The question considered here is which share of In replaced by Al brings the volume per atom of InSe (C2/m) to 26.496 Å³, to within 0.070 Å³. It is answered by calculations in the unnamed plane-wave code with rVV10. Runs were possible at 0, 25, 50, 75 and 100 % only, and the discussion below is confined to these settings.

Beginning at 75 %, the first run returns 26.870 Å³.

Because the value is too high and one run does not show which way to move, a second setting, 50 %, is tried. The result there is 27.030 Å³.

The value moved away from the target, so the next calculation is made on the opposite side, at 100 %. It gives 26.531 Å³.

This lies within the tolerance, and the search therefore ends after three runs.